Goal: find the biaxial strain in the (001) plane at which the volume per atom of SnO2 (rutile) reaches 12.34 Å³, within 0.02 Å³. We run PET-MAD-S 1.6 calculations in UPET 0.3.1. We can run the calculations only at 0, +0.75, +1.5 and +2.25 %.

Starting point 0 %. Result: 12.08 Å³.

The value so far is too low. Since stretching a crystal usually gives it more volume, the next run moves to +0.75 %, which gives 12.20 Å³.

The linear estimate from the last two runs points to +1.63 %. We run at +1.5 %, the closest setting we have, and get 12.33 Å³.

This meets the target of 12.34 Å³, so no further runs are needed.